# Strain along [100] under uniaxial stress required for a target density in InAlN2 (Cm)

The aim is to find the strain along [100] under uniaxial stress at which InAlN2 (Cm) has a density of 5.62 g/cm³, to within 0.01 g/cm³. Calculations were performed with LDA using GPAW. Results exist for the settings -3, -1.5, 0, +1.5 and +3 % only. Intermediate settings were not computed.

At 0 %, the initial calculation yields 5.66 g/cm³.

As stretching a crystal usually lowers its density, and the value obtained so far was too high, the search continued with +1.5 %. The result was 5.62 g/cm³.

As the result falls within the tolerance, the search is complete.